# Setting the maximum zone-centre vibration frequency of TlBiSe2 (R-3m) by share of Se replaced by Te

Calculations with PET-OMAD-S in UPET are used to locate the share of Se replaced by Te at which the maximum zone-centre vibration frequency of TlBiSe2 (R-3m) equals 112.66 cm⁻¹ to within 2.00 cm⁻¹. Runs are available only at 0, 25, 50, 75 and 100 %.

The search starts at 75 %, where the value is 122.33 cm⁻¹. This is too high, and one run does not show which way to go, so a second run is made at 25 %. It gives 136.00 cm⁻¹.

The last step went the wrong way, so the next run is on the other side, at 100 %. It gives 112.40 cm⁻¹. The search is complete after three runs, since this value is within the tolerance. Between the runs, the interpolated setting for exactly 112.66 cm⁻¹ is about 99.3 %.

The following table gives every run in the sequence in which it was carried out.

\begin{tabular}{lr}
\hline
share replaced (\%) & max. vibration at Γ (cm⁻¹) \\
\hline
75 & 122.33 \\
25 & 136.00 \\
100 & 112.40 \\
\hline
\end{tabular}